I want the share of Na replaced by Li at which NaBiS2 (R-3m) has a density of 5.11 g/cm³, to within 0.02 g/cm³. The runs are PBE calculations in the unnamed code. My calculations are restricted to 0, 33.3, 66.7 and 100 %, so the answer has to come from those runs.

First run at 100 %: 5.34 g/cm³.

The first run already sat at an end of the available settings and gave a value that is too high. Only one direction is left to try. I took 66.7 %, which gives 5.21 g/cm³.

A straight line through the last two runs reaches the target at about 41 %. The nearest available setting is 33.3 %, which gives 5.11 g/cm³.

That is within the tolerance, so I stop here after three runs.